Which of 11 crystals of space group Pmm2 that contain arsenic has a Young's modulus of 29.71 GPa, within 1.00 GPa, is examined here with PET-OMAD-S in UPET, the Young's modulus being calculated for one candidate at a time.

The volume per atom of each candidate, known from earlier calculations, is listed in the following table.

| candidate | volume per atom (Å³) |
|---|---|
| Al6Sb3AsP2 | 24.901 |
| Ca3SbAs | 35.145 |
| In3AgSbAsSe2 | 29.301 |
| Al2In2BiSbAs2 | 29.092 |
| GaIn3As3N | 23.185 |
| Al2In4Sb3As3 | 29.377 |
| Al2In2SbAs2N | 22.548 |
| Cd3AsP | 24.138 |
| AlGa2InSbAs3 | 25.360 |
| GaInBiAs | 29.791 |
| InBAsP | 18.622 |

Earlier results for crystals of space group Pmm2 that contain arsenic show that those with a larger volume per atom mostly have a lower Young's modulus. This trend was used to guide the choice of candidates.

The first candidate is Cd3AsP, for which a Young's modulus of 54.13 GPa is obtained.

To lower the result, a crystal with a larger volume per atom is selected: In3AgSbAsSe2 (29.301 Å³). Its calculation yields 45.72 GPa.

The result lies above the target. Accordingly, Ca3SbAs, whose volume per atom of 35.145 Å³ is larger, is calculated next and gives 30.01 GPa.

This crystal is therefore the one that was sought, and the search was concluded after three runs.